Worked example: the biaxial strain in the (001) plane at which BiSb3Te2Se4 (Pm) reaches a given mean nearest-neighbour distance

Worked exercise: using PBE+D3(BJ) in VASP, determine the biaxial strain in the (001) plane for which the mean nearest-neighbour distance of BiSb3Te2Se4 (Pm) equals 2.8562 Å to within 0.0007 Å. Runs are available at 0, +0.8, +1.6 and +2.4 % only, so the answer must be sought among these settings.

At +0.8 % the calculation gives 2.8621 Å.

It is known that stretching a crystal usually moves its atoms apart. With the present result too high, that points us towards 0 %, and the calculation there gives 2.8565 Å.

That result is close enough to the target of 2.8562 Å, and the search ends after two runs.